Among 9 crystals that contain oxygen, one with an effective electron mass of 1.36 mₑ, within 0.04 mₑ, is sought. Calculations use r2SCAN in VASP, one candidate per run. Candidate minimum direct gaps from earlier calculations are tabulated below.

| candidate | minimum direct gap (eV) |
|---|---|
| CdGe2SnO7 (C2) | 2.72 |
| SrSnO3 (Pnma) | 2.63 |
| YSc2AlO6 (P-6m2) | 3.99 |
| YTaO4 (P2/c) | 4.93 |
| LaGaO3 (R-3c) | 4.53 |
| Mg6CdO7 (I4/mmm) | 3.72 |
| Zr3HfO8 (P-43m) | 4.68 |
| HfGeO4 (P321) | 4.55 |
| Sr2SnO4 (I4/mmm) | 3.91 |

The choice of candidate follows a trend seen in earlier results for crystals that contain oxygen. There, a larger minimum direct gap mostly comes with a larger effective electron mass. YTaO4 is calculated first. Its effective electron mass is 1.74 mₑ. To bring the value down, a crystal with a smaller minimum direct gap is taken: LaGaO3, at 4.53 eV. Its result is 0.49 mₑ. By a linear estimate from the last two results, the target lies at a minimum direct gap near 4.81 eV. Zr3HfO8, at 4.68 eV, is the closest remaining candidate and gives 1.36 mₑ. The target of 1.36 mₑ is met by this crystal, and the search stops here.